The aim was to find the biaxial strain in the (0001) plane that brings the strain normal to the plane of FeCo3S8 (R-3) to 1.213 %, within a tolerance of 0.100 %, on the basis of PET-OMat-S calculations carried out in UPET. Runs can be carried out only at -2, -1, +1 and +2 %, with no intermediate settings.

Starting at +2 %, we obtain -1.330 %. So far the value is too low. It is known that a crystal that is stretched in a plane usually gets thinner across it, and the search therefore continues with -1 %, for which we obtain 0.628 %.

The linear estimate based on the last two runs is about -1.9 %, and the closest setting that can be used, -2 %, gives 1.218 %. This value is within the tolerance, so the search ends after three runs.